For B2SbAs (R3m), the strain along [0001] under uniaxial stress is sought that gives a band gap of 0.709 eV, with a tolerance of 0.008 eV. All runs use r2SCAN in VASP. No setting other than -3, -1.5, 0, +1.5 and +3 % can be used in the runs.

Run 1, at 0 %, gives 0.835 eV. The value exceeds the target, and one run does not show which way to go, so −3 % is tried next. It gives 0.874 eV. The result moved away from the target, so the direction is reversed and +3 % is tried, yielding 0.714 eV. That lies within the tolerance, and no further runs are needed.